The task is to find the biaxial strain in the (010) plane that brings the volume per atom of PdPtSi2 (Pmn2_1) to 14.582 Å³, within 0.020 Å³. Each run is a calculation with PET-OMAD-S in UPET. The choice of setting is limited. A run can be made at -1, 0, +1 and +2 % only.

The search starts at 0 %, which gives 14.704 Å³.

The current value is too high. We recall that stretching a crystal usually gives it more volume. This points to -1 % as the next setting, and the calculation gives 14.585 Å³.

That value falls within the tolerance, and the search stops here.